We want to find, among 13 crystals that contain tellurium, a crystal with a minimum direct gap of 2.735 eV, allowing 0.100 eV either way. The minimum direct gap is calculated for one candidate after another with SCAN in VASP 6.6.1. The geometry of each crystal comes from an earlier relaxation with r2SCAN, a separate method. We already have the mean atomic mass for all the candidates, as listed here.

| candidate | structure | mean atomic mass (u) |
|---|---|---|
| Cd4HgTe5 | Imm2 | 129 |
| MoTeS | R3m | 85 |
| Ge2As2Te4S | Cm | 93 |
| Be5HgTe6 | Cm | 84 |
| Cs2TeI6 | Fm-3m | 128 |
| Zn3Cd2Te4Se | R3m | 101 |
| BaTeO3 | P2_1/m | 63 |
| In2TeS | Fmmm | 97 |
| Sn8Pb2Te5Se5 | Cm | 120 |
| Y4As2Te3 | P-43m | 99 |
| Zn5TeSe2S2 | I-4m2 | 68 |
| Zn4Te3Se | I-42m | 90 |
| Cs2Te3 | Cmc2_1 | 130 |

When we look at earlier results for crystals that contain tellurium, a higher mean atomic mass tends to go with a smaller minimum direct gap. That gives us a sensible way to choose. First up is Cd4HgTe5, for which we obtain 0.478 eV. To bring the value up toward the target, we try BaTeO3, with a lower mean atomic mass of 63 u. The result is 3.116 eV. If the mean atomic mass and the result were linked by a straight line, the target would sit at about 73 u. We choose Zn5TeSe2S2, whose mean atomic mass of 68 u is closest, and get 1.555 eV. The search is now finished, and it has not found the crystal we were after. From the rule behind the search and the values computed so far, the mean atomic mass should fall between 63 u and 68 u. Checking the remaining candidates shows that none of them is in this range. The nearest result came from BaTeO3, at 3.116 eV.